# A target elastic constant C33 among crystals that contain antimony

Our target is an elastic constant C33 of 135 GPa, within 4 GPa, among 9 crystals that contain antimony. The elastic constant C33 is calculated one crystal at a time with MACE-MPA-0+D3(BJ) in MACE.

Earlier calculations give us the mean nearest-neighbour distance of every candidate, listed below.

```
candidate    structure  mean nearest-neighbour distance (Å)
BiSb5Se6          P3m1                                2.855
GaInSb2           P3m1                                2.699
SbAsTe2Se          R3m                                2.884
KSbS2             R-3m                                2.877
Al4GaSb4P          R3m                                2.559
K2Hg2SbAs        P-6m2                                3.008
Al2Ga2InSb5        R3m                                2.668
LaIn2SbO6        P-3m1                                2.183
Sr4Sb2O         I4/mmm                                2.823
```

We can use a trend from earlier results. For crystals that contain antimony, the elastic constant C33 is mostly lower where the mean nearest-neighbour distance is larger. First up is SbAsTe2Se, with an elastic constant C33 of 18 GPa. The value is too low. Going to a smaller mean nearest-neighbour distance, the next candidate is Al4GaSb4P at 2.559 Å, giving 118 GPa. Below the target, so we choose LaIn2SbO6, whose mean nearest-neighbour distance of 2.183 Å is smaller, and obtain 169 GPa. Let's close this search. Our rule and the runs so far tell us the right crystal should sit between 2.183 Å and 2.559 Å in mean nearest-neighbour distance. There is no remaining candidate in that interval. Of everything we computed, Al4GaSb4P came closest, with 118 GPa.